This record covers a search among 12 crystals that contain lithium for an elastic constant C11 of 57.02 GPa within 8.00 GPa. The elastic constant C11 of each candidate was calculated individually, using CHGNet 0.3.0 in the chgnet package. The table below records the volume per atom of each candidate, as obtained in earlier calculations.

| candidate | structure | volume per atom (Å³) |
|---|---|---|
| LiGa2Pd | Heusler | 14.94 |
| LiGa2Ni | Heusler | 13.02 |
| LiTaO3 | R3c | 10.94 |
| Li2NbVO6 | R-3 | 10.40 |
| LiCd | Fd-3m | 19.11 |
| Li2NbSbO6 | R-3 | 10.98 |
| Li2TaNbO6 | R-3 | 11.08 |
| Li2NbBiO6 | R-3 | 11.83 |
| LiInTe2 | I-42d | 33.83 |
| LiGa | Fd-3m | 15.45 |
| LiGa2Pt | Heusler | 14.71 |
| LiAg | CsCl type | 16.34 |

Earlier results for crystals that contain lithium showed that those with a larger volume per atom mostly had a lower elastic constant C11. This trend was used to choose the next candidate.

1. The first candidate was LiInTe2, with an elastic constant C11 of 32.69 GPa.
2. The value was below the target. LiCd followed, with a smaller volume per atom of 19.11 Å³, and yielded 28.26 GPa.
3. For LiCd, the value went the wrong way despite the volume per atom. Other factors evidently played a part, and the search went on. To bring the value up, a smaller volume per atom was needed. LiAg, at 16.34 Å³, was calculated and returned 34.76 GPa.
4. Too low. The next candidate, LiGa2Pd, had a smaller volume per atom (14.94 Å³) and gave 54.89 GPa.

The result met the target of 57.02 GPa within the tolerance, so this was the crystal being sought.